### Choice of the pressure for a prescribed maximum zone-centre phonon frequency without LO shift of HfN (NiAs type)

We determine the pressure at which the maximum zone-centre phonon frequency without LO shift of HfN (NiAs type) reaches 709.7 cm⁻¹ within 3.0 cm⁻¹, using PBEsol calculations in VASP 6.6.1. Calculations are available only at the following settings: 0, 5, 10 and 15 GPa.

At 0 GPa, the initial calculation yields 668.0 cm⁻¹. An extreme setting was tried first. Its result was too low, which leaves only the settings on one side of it. Of these, 10 GPa is run next and gives 702.7 cm⁻¹. Since the previous step was too small, the next setting is 15 GPa, with 718.6 cm⁻¹. The target of 709.7 cm⁻¹ falls between the results of the adjacent settings 10 GPa and 15 GPa, and neither result lies within the tolerance, so no setting qualifies. The best available is 10 GPa, giving 702.7 cm⁻¹. Interpolating linearly gives an estimate of about 12.2 GPa.